Finding the biaxial strain in the (0001) plane that gives GaN (wurtzite) the wanted density

Question: which biaxial strain in the (0001) plane brings the density of GaN (wurtzite) to 5.53 g/cm³, within 0.02 g/cm³? We use PBE calculations in VASP 6.6.1 to find out. The available settings are 0, +1.5, +3 and +4.5 %. No other values can be used.

The search starts at 0 %, with a result of 5.91 g/cm³. The value so far is too high. Since stretching a crystal usually lowers its density, we move to +1.5 %. It gives 5.77 g/cm³. From the last two runs, a straight line points to about +4.1 %. We use +4.5 %, the nearest available setting. The result is 5.52 g/cm³. The result is within the tolerance. The search is done.